For LiAlO2 (R-3m), find the strain along [1-100] under uniaxial stress that gives a volume per atom of 8.386 Å³, within 0.007 Å³. Method PBE, program Quantum ESPRESSO. Settings other than 0, +0.8, +1.6 and +2.4 % cannot be run.

Run 1, at 0 %, gives 8.297 Å³. Value too low. Because stretching a crystal usually gives it more volume, the search moves to +1.6 %. Result: 8.387 Å³. This lies within tolerance. No further runs are needed. An interpolation between runs puts exactly 8.386 Å³ at about +1.582 %.